Which pressure brings the mean nearest-neighbour distance of ZnS (zinc blende) to 2.302 Å, give or take 0.002 Å? The calculations below, done with r2SCAN+D3(BJ) in GPAW 26.7.0, settle it. Keep in mind that calculations could only be done for 0, 1.5, 3, 4.5 and 6 GPa.

First try: 0 GPa, which gives 2.317 Å. Here the physics helps: pressure usually brings the atoms closer together. With the current value too high, the search moves to 1.5 GPa, giving 2.303 Å. Close enough: the result is within tolerance, and two runs were needed in total.